**MgSn5O6 (Pm): which pressure gave the mean nearest-neighbour distance we were after**

We wanted to find the pressure at which MgSn5O6 (Pm) had a mean nearest-neighbour distance of 2.0506 Å, give or take 0.0010 Å. For that we ran r2SCAN+D3(BJ) in VASP. Only the settings 0, 2.5, 5 and 7.5 GPa are admissible for the calculations.

We started at 0 GPa and got 2.0744 Å. At this point the value was too high. We knew that pressure usually brings the atoms closer together, so we moved to 2.5 GPa, which gave 2.0644 Å. A straight line through the last two runs reached the target at about 6.0 GPa. The nearest setting available was 5 GPa, and it gave 2.0568 Å. From the last two runs, a linear estimate gave about 7.0 GPa. We could not run exactly there, so we took 7.5 GPa and got 2.0509 Å. That was within the tolerance, so we stopped there.